### Search among sheets that contain chlorine for a given electron affinity

Target: an electron affinity of 4.913 eV within 0.100 eV. Candidates: 12 sheets that contain chlorine. Calculations: r2SCAN, VASP, one at a time. All structures were first relaxed with PBEsol. Values of band gap from earlier calculations are as follows.

| candidate | band gap (eV) |
|---|---|
| CdGeBr2Cl4 | 2.6 |
| CdGeBr4Cl2 | 2.2 |
| AlClO | 6.8 |
| CaMg2Cl6 | 6.3 |
| VCrCl6 | 0.0 |
| CdGeCl6 | 3.1 |
| Zr3Cl4F2 | 1.3 |
| CuCl2 | 0.8 |
| Bi2PICl2 | 1.5 |
| NiCl2O8 | 3.1 |
| BiSbCl6 | 3.2 |
| Sb2PICl2 | 1.2 |

Trend for sheets that contain chlorine from earlier results: larger band gap, mostly smaller electron affinity. The candidates are chosen accordingly.

First, CuCl2. Result: 6.202 eV.

Above the target, so the choice moves to a larger band gap. CdGeBr2Cl4 (2.6 eV) gives 5.054 eV.

Too high. Next candidate, larger in band gap: CdGeCl6 (3.1 eV), with 4.905 eV.

The result matches the target 4.913 eV, so this is the crystal looked for. The search stops after three runs.